## Searching crystals of space group Pmm2 for a target maximum zone-centre phonon frequency without LO shift

Which of 11 crystals of space group Pmm2 had a maximum zone-centre phonon frequency without LO shift of 754.82 cm⁻¹, within 20.00 cm⁻¹? To find out, we calculated the maximum zone-centre phonon frequency without LO shift of one candidate at a time, using PBEsol in VASP.

For each candidate, the mean nearest-neighbour distance was available from earlier calculations, and we gathered these values into the table below.

\begin{tabular}{lr}
\hline
candidate & mean nearest-neighbour distance (Å) \\
\hline
GaIn3As2P2 & 2.51 \\
W3MoO12 & 1.83 \\
Sc2AlInN4 & 2.17 \\
MgZnTeSe & 2.55 \\
In2CuAg & 2.80 \\
CaCdAsI & 2.74 \\
Al8SbAs7 & 2.47 \\
Al5GaSb6 & 2.66 \\
AlGaIn2Bi2As2 & 2.61 \\
TaNbN2 & 2.21 \\
Na2HgGeO4 & 2.10 \\
\hline
\end{tabular}

Our choice was guided by earlier results for crystals of space group Pmm2. In those, a larger mean nearest-neighbour distance had mostly come with a lower maximum zone-centre phonon frequency without LO shift.

1. As the first candidate we took Al8SbAs7. The result was 377.96 cm⁻¹.
2. Too low. We moved to a crystal with a smaller mean nearest-neighbour distance and chose Na2HgGeO4, at 2.10 Å. Its result was 594.46 cm⁻¹.
3. A straight line through the last two results gave about 1.83 Å for the mean nearest-neighbour distance we needed. The closest candidate still available was W3MoO12, at 1.83 Å, and it gave 1027.34 cm⁻¹.

The results and the rule behind the search told us that the wanted crystal should have a mean nearest-neighbour distance between 1.83 Å and 2.10 Å. Since no candidate we had not yet tried lay in that range, we stopped there. Of the crystals we computed, Na2HgGeO4 came closest, with a value of 594.46 cm⁻¹.